The biaxial strain in the (0001) plane at which Mo2SeS3 (P3m1) reaches a target minimum direct gap

At which biaxial strain in the (0001) plane does the minimum direct gap of Mo2SeS3 (P3m1) reach 1.164 eV, within 0.030 eV? PBEsol calculations in GPAW answer this. All structures were relaxed with PBE+D3(BJ) before these calculations. Only -3, -1.5, 0, +1.5 and +3 % are available as settings for the runs.

The first run, at 0 %, gives 1.316 eV. That is too high, and one run does not show which way to go, so we try −1.5 %. It gives 1.507 eV. A straight line through the last two runs reaches the target at about +1.2 %. The nearest available setting, +1.5 %, gives 1.148 eV. The result meets the target 1.164 eV within the tolerance, and we stop here after three runs.

The table lists every run described above, in the order in which we make them.

```
strain (%)  minimum direct gap (eV)
0                             1.316
−1.5                          1.507
1.5                           1.148
```